This memo reports a search among 17 crystals of space group Pm-3m for one with an entropy at 298 K of 46 J/(K·mol of atoms), to within 1 J/(K·mol of atoms). Candidates are calculated one after another with PET-OMAD-S using UPET. The mean atomic mass of every candidate is already known and is listed below.

```
candidate  mean atomic mass (u)
Sc4Se3S                   56.10
Sr4TeSe3                  89.37
Sc4SeS3                   44.37
Ca3GeN                    41.37
TiTa3C4                   79.85
Sr3CaSe4                  77.35
Rb3KF4                    46.44
Ca3PbS4                   56.96
ZrTi3C4                   35.36
SrPb3Se4                 128.14
Mg8Si3Sn                  33.12
Sc3HfN4                   46.17
Sc3InN                    52.74
Ti4CN3                    30.69
Co3NiSi8                  38.35
Sr3BiN                    97.17
Sr4Te3Se                 101.53
```

As earlier results for crystals of space group Pm-3m show, a higher mean atomic mass usually means a higher entropy at 298 K. Candidates are chosen with this in mind.

First up is Sc4Se3S, at 31 J/(K·mol of atoms). Since the result falls short, Sr3BiN is chosen for its higher mean atomic mass of 97.17 u. Result: 41 J/(K·mol of atoms). Linear estimate from the last two results: a mean atomic mass of about 117.70 u. The closest candidate left is SrPb3Se4, at 128.14 u, which yields 50 J/(K·mol of atoms). Too high. Moving to a lower mean atomic mass, the next candidate is Sr4Te3Se (101.53 u), which gives 45 J/(K·mol of atoms). That matches the target of 46 J/(K·mol of atoms), and the search ends after four runs.